## Biaxial strain in the (0001) plane needed for a chosen mean nearest-neighbour distance in WMoSe4 (P-6m2)

Which biaxial strain in the (0001) plane brings the mean nearest-neighbour distance of WMoSe4 (P-6m2) to 2.5429 Å within 0.0010 Å? Runs with rev-vdW-DF2 in CP2K answer this. The search is limited to -1.2, 0, +1.2 and +2.4 %. Runs at other settings are not possible.

At 0 %, the first run gives 2.5509 Å.

The current value is too high, and stretching a crystal usually moves its atoms apart. We therefore try -1.2 % and get 2.5433 Å. This is within the tolerance, so the search ends.